# Finding the pressure that gives MgAl2O4 (spinel) the wanted minimum direct gap

We want the pressure at which MgAl2O4 (spinel) has a minimum direct gap of 7.157 eV, within 0.010 eV. The calculations for this are done with HSE06@PBE in GPAW 26.7.0. Before these calculations, the crystal structures had been relaxed with a different method, PBEsol. Only the settings 0, 1.5, 3 and 4.5 GPa can be used for the runs, so we have to pick from this list.

For a start, we try 0 GPa, which gives 7.078 eV.

Here is what we know so far: the first run used the end of the range, and its value is too low. The remaining settings all lie on one side of it. Trying 1.5 GPa next, we get 7.158 eV. This result is within the tolerance, and we are done after two runs.